The question considered here is the biaxial strain in the (0001) plane at which GaInSbAs (R3m) attains a mean nearest-neighbour distance of 2.5919 Å, with a tolerance of 0.0010 Å. Calculations with PBE, carried out in VASP, are used to answer it. Calculations are available only at 0, +0.5, +1 and +1.5 %.

Starting at 0 %, the calculation gives 2.5895 Å. The value obtained so far is too low. Since stretching a crystal usually moves its atoms apart, the next setting is +1 %, which gives 2.5993 Å. The results at 0 % and +1 % lie on either side of the target. A run at +0.5 %, which falls between them, gives 2.5944 Å. Although 2.5919 Å lies between the results for 0 % and +0.5 %, which are adjacent among the available settings, both results lie outside the tolerance. The best available setting is therefore 0 %, with 2.5895 Å. Linear interpolation between the two gives approximately +0.24 % as the point where the target would be met.